## Locating a target band gap among crystals of space group I-4

The search concerns 10 crystals of space group I-4, of which one with a band gap of 1.166 eV (within 0.100 eV) is wanted. Each band gap is calculated separately with WC in GPAW 26.7.0. Structures relaxed previously with r2SCAN were used for these calculations. The mean atomic mass of each candidate is already known and is listed below.

```
candidate   mean atomic mass (u)
KGa2AuTe4                    111
AlNO4                         17
Al4InSb4P                     74
SiGe5N8                       36
AlSbO4                        35
Zr2HfTiO8                     45
SrCaGaSbO6                    42
ZnSiPbSe4                     88
Al2CdS4                       42
SiSnPb2Sb4                   131
```

The choice is guided by earlier results for crystals of space group I-4, in which those with a higher mean atomic mass mostly have a smaller band gap.

For SiGe5N8, taken first, the band gap is found to be 2.289 eV.

As the value is too high, Zr2HfTiO8 is calculated next, its mean atomic mass being higher at 45 u. The result is 3.375 eV.

Contrary to the rule of thumb, Zr2HfTiO8 gives a value further from the target, which shows that the mean atomic mass is not the only factor. The search goes on. Since the target has been exceeded, ZnSiPbSe4 is chosen for its higher mean atomic mass of 88 u, and it gives 1.010 eV.

The last two results, joined by a straight line, suggest a mean atomic mass of about 85 u. Among those left, Al4InSb4P (74 u) is closest, and it gives 1.194 eV.

This crystal is therefore the one sought, and the search is ended.